I looked for a crystal among 10 crystals that contain copper whose shortest interatomic distance is 2.960 Å to within 0.020 Å, computing one at a time with PBEsol in the unnamed plane-wave code.

Each candidate's mean atomic mass is known in advance:

```
candidate   structure  mean atomic mass (u)
CuAu3      Cu3Au type                163.61
VCu3O4          I-42m                 38.20
CoCuTe2          R-3m                 94.42
Cu3SbS4         I-42m                 55.08
ZrTlCuSe3        Cmcm                 99.34
YCu         CsCl type                 76.23
VCu3S4          P-43m                 46.23
CuIr2S4        spinel                 82.32
ZrCu5           F-43m                 68.16
ScCu        CsCl type                 54.25
```

For crystals that contain copper, previous calculations show mean atomic mass and shortest interatomic distance mostly rising together: a higher mean atomic mass, a larger shortest interatomic distance. The choice follows from that.

Starting with ScCu: 2.780 Å.

Too low. A higher mean atomic mass should help, so the next candidate is YCu, with a mean atomic mass of 76.23 u. It gives 2.966 Å.

It matches 2.960 Å, which ends the search after two runs.